Calculations with PBE in Quantum ESPRESSO determine the strain along [0001] under uniaxial stress at which Zn2SeS (P3m1) has a volume per atom of 21.70 Å³, to within 0.01 Å³. Runs are available only at -2.25, -1.5, -0.75 and 0 %.

The search begins at 0 %, with a result of 21.78 Å³. The result so far is too high, and stretching a crystal usually gives it more volume. This points to −1.5 %, which gives 21.61 Å³. The last two runs, joined by a straight line, put the target near −0.71 %. The run at −0.75 %, the closest setting available, gives 21.70 Å³. The target was 21.70 Å³. This result is within tolerance, and the search stops here.